For SrZn2Ge2 (I4/mmm), the pressure that gives a mean nearest-neighbour distance of 2.705 Å within 0.001 Å is determined with r2SCAN, using VASP. Runs are restricted to 0, 0.5, 1 and 1.5 GPa.

At 0 GPa, a value of 2.720 Å is obtained in the first run. Because pressure usually brings the atoms closer together, and the value so far is too high, the search was moved to 0.5 GPa. A value of 2.712 Å was found. From a straight line through the two most recent results, the target is expected near 0.94 GPa. At 1 GPa, the closest available setting, 2.705 Å is obtained. The result is close enough to 2.705 Å, so the search is ended. In total, three runs were made.

A complete list of the runs, in the order in which they were carried out, is given below.

| pressure (GPa) | mean nearest-neighbour distance (Å) |
|---|---|
| 0 | 2.720 |
| 0.5 | 2.712 |
| 1 | 2.705 |